The target is a Young's modulus of 79.2 GPa for Si3Ge7 (Imm2), with a tolerance of 2.0 GPa. The setting varied is share of Si replaced by Sn, and each point is calculated with PET-OMat-S in UPET. Only 0, 33.3, 66.7 and 100 % can be used as settings for the runs.

At 33.3 %, the first calculation yields 100.1 GPa. The value is too high, but a single point gives no direction. At 66.7 % the result is 86.3 GPa. The last step went the right way but not far enough. Going further, to 100 %, gives 79.9 GPa. This is within the tolerance, so the search ends after three runs.